Search among crystals of four elements for a target band gap

Using CP2K 2026.2 and PBE, the band gap is calculated for candidates from a set of 11 crystals of four elements, one at a time, until a value within 0.1 eV of 1.7 eV is found. Atomic positions and cell parameters were taken from a preceding PBEsol relaxation. Each candidate is listed with its mean atomic mass, which does not need to be calculated.

```
candidate	mean atomic mass (u)
Hf4Ta5NbSi6 (P3)	117.5
Sc2Al3InN6 (P31m)	30.8
Ca3Nb2SnO9 (P-3m1)	37.9
Sc2TaNbO8 (P2)	41.0
BaSrRh2O6 (P4/mmm)	52.7
YScGaN3 (I4mm)	40.9
LuScAl2O6 (I-42m)	37.0
La2YScO6 (P4/mmm)	50.8
Ti2Pt2SiGe (R3m)	97.8
HfSi4GeN8 (I-4)	34.0
SiSnPbC (Cm)	91.5
```

For crystals of four elements, earlier results indicate that mean atomic mass and band gap mostly move in opposite directions: a higher mean atomic mass goes with a smaller band gap. This relation is used to select candidates.

Run 1, LuScAl2O6: 3.1 eV. The value is too high. BaSrRh2O6, with its higher mean atomic mass of 52.7 u, is calculated next and yields 0.0 eV. Joining the last two results by a straight line gives a mean atomic mass of about 44.1 u for the target. The closest candidate left is Sc2TaNbO8, at 41.0 u, which yields 3.7 eV. The two most recent results, on a straight line, reach the target at a mean atomic mass of approximately 47.3 u. Calculated next: La2YScO6 (50.8 u), with 1.8 eV. This is the crystal that was looked for. No further candidates are examined.